## Finding a crystal with a chosen volume per atom among crystals that contain iridium

The goal is a volume per atom of 15.113 Å³, within 0.100 Å³, found among 10 crystals that contain iridium. The volume per atom of each candidate is calculated in turn with PBEsol in VASP. The mean atomic mass of each candidate is known in advance and listed here.

```
candidate            mean atomic mass (u)
Ta3Ir3SiGe2 (P-6)                     144
IrRu3 (P6_3/mmc)                      124
Al2CoIr (P2_1)                         76
IrWO6 (P4/mmm)                         59
PtIr (CsCl type)                      194
ZrTiIr4 (F-43m)                       151
Co2PdIrSi4 (Pm)                        66
LiAl2Ir (Heusler)                      63
Co4PdPt2Ir (P2/c)                     116
ZrIr2 (cubic Laves)                   159
```

We can use a trend seen before in crystals that contain iridium: a higher mean atomic mass mostly comes with a larger volume per atom. It points to the next candidate. First up is Co4PdPt2Ir, with a volume per atom of 12.849 Å³. That is too low, so next is a crystal with a higher mean atomic mass. This is ZrIr2, at 159 u, and it gives 16.545 Å³. Drawing a straight line through the last two results, the target should lie near a mean atomic mass of 142 u. The closest remaining candidate is Ta3Ir3SiGe2 (144 u), which gave 15.159 Å³. This is the one. No further candidates are needed.